## H3SeC4 (P2_1/c): finding the pressure that gives the wanted band gap

The task: find the pressure at which H3SeC4 (P2_1/c) has a band gap of 3.29 eV, within 0.02 eV. We use B1WC in VASP 6.6.1 for each run. Before these calculations, the structures had been relaxed with HSE06+D3. Pick from 0, 1, 2, 3 and 4 GPa. Those are the only settings we can run.

The first run, at 2 GPa, gives 3.19 eV. This is below the target. One point alone shows no direction, so we add a run at 1 GPa. It gives 3.28 eV. At 1 GPa, the value is 3.28 eV. That meets the target of 3.29 eV. It took two runs.